Which of 13 crystals of space group F222 has a bulk modulus of 210.20 GPa, within 2.00 GPa? I calculated the bulk modulus with PBEsol in the unnamed plane-wave code, one candidate at a time.

Earlier calculations already give the formation energy of each candidate, and I have collected them in the table below.

| candidate | formation energy (eV/atom) |
|---|---|
| HfTiSi4 | -0.6197 |
| WSiGe | -0.0798 |
| TiNbSi2Ge2 | -0.5584 |
| TiVSi4 | -0.6183 |
| HfTiSi2Ge2 | -0.5482 |
| ZrTiSi2Ge2 | -0.5808 |
| Na4SeSO8 | -1.6442 |
| TiWSi4 | -0.5373 |
| TiVSi2Ge2 | -0.4766 |
| TiWSi2Ge2 | -0.3489 |
| MoSiGe | -0.3051 |
| TiNbSi4 | -0.6689 |
| ScVSi4 | -0.4741 |

Earlier results for crystals of space group F222 show that those with a higher formation energy mostly have a higher bulk modulus, and I used this to guide my choice.

I began with ScVSi4 and got 140.11 GPa.

The result is below the target, so I picked WSiGe, whose formation energy is higher at -0.0798 eV/atom. It gives 209.29 GPa.

With this, the search is over: this crystal is the one I was after.